Finding the biaxial strain in the (001) plane that gives CsF (rock salt) the wanted volume per atom

I want to know at which biaxial strain in the (001) plane the volume per atom of CsF (rock salt) comes to 27.2 Å³, within 0.1 Å³. To find out, I run PBEsol calculations in GPAW. The settings at which I am able to carry out runs are 0, +1, +2 and +3 %.

I start with a run at 0 % and obtain 26.5 Å³. My result is too low at this point. Since stretching a crystal usually gives it more volume, the next setting should be +1 %. It gives 26.9 Å³. From the last two runs, a straight line suggests about +1.8 %. I take +2 %, the nearest available setting, which gives 27.3 Å³. This is within the tolerance, so the search ends here.

I collect every run described above in the following table, in the order in which they were made.

```json
[
  {"strain (%)": 0, "volume per atom (Å³)": 26.5},
  {"strain (%)": 1, "volume per atom (Å³)": 26.9},
  {"strain (%)": 2, "volume per atom (Å³)": 27.3}
]
```